Calculations with r2SCAN in VASP determine at which share of I replaced by Br the band gap of Cd2I3Cl (single layer) reaches 3.20 eV within 0.06 eV. Runs exist for 0, 33.3, 50, 83.3 and 100 % and for no other setting.

The first run, at 0 %, gives 2.73 eV.

The first run, at the limit of the available settings, gave too low a value. Only the settings on one side are left, and 33.3 % is tried next: 2.98 eV.

A straight line through the last two runs reaches the target at about 63 %. The nearest available setting, 50 %, gives 3.16 eV.

This is within tolerance of the target, and the search ends.

All runs described above are listed below in the order in which they were performed.

```
share replaced (%)  band gap (eV)
0                            2.73
33.3                         2.98
50                           3.16
```